The question is which of 12 crystals that contain zirconium has a mean nearest-neighbour distance of 2.56 Å, within 0.02 Å. The mean nearest-neighbour distance was calculated for one candidate at a time, with r2SCAN-L in VASP.

The mean atomic mass is already known for all candidates:

```
candidate              mean atomic mass (u)
ZrPtGe (half-Heusler)                119.64
CaZrF6 (Fm-3m)                        30.66
ZrN (rock salt)                       52.62
ZrTiO2 (P321)                         42.77
Y3ZrN4 (Cmmm)                         51.75
Zr3Sn (Pm-3n)                         98.10
ZrNbN2 (P4/mmm)                       53.04
ZrTaC2 (R-3m)                         74.05
ZrO (P-62m)                           53.61
ZrTiN2 (P4/mmm)                       41.78
ZrMoN2 (P312)                         53.80
ZrNbC2 (R-3m)                         52.04
```

Earlier results for crystals that contain zirconium show that those with a higher mean atomic mass mostly also have a larger mean nearest-neighbour distance, and this is used to guide the choice of candidates.

The first candidate is CaZrF6, with a calculated mean nearest-neighbour distance of 2.05 Å.

Too low, so ZrTaC2 was next, as its mean atomic mass of 74.05 u is higher. The result was 2.27 Å.

That is too low, so the next candidate should have a higher mean atomic mass: Zr3Sn, at 98.10 u. It gave 2.90 Å.

After three runs, the search has not found a suitable crystal. The results and the guiding rule place the wanted mean atomic mass between 74.05 u and 98.10 u, yet no candidate left to try lies in that interval. The nearest value came from ZrTaC2, with 2.27 Å.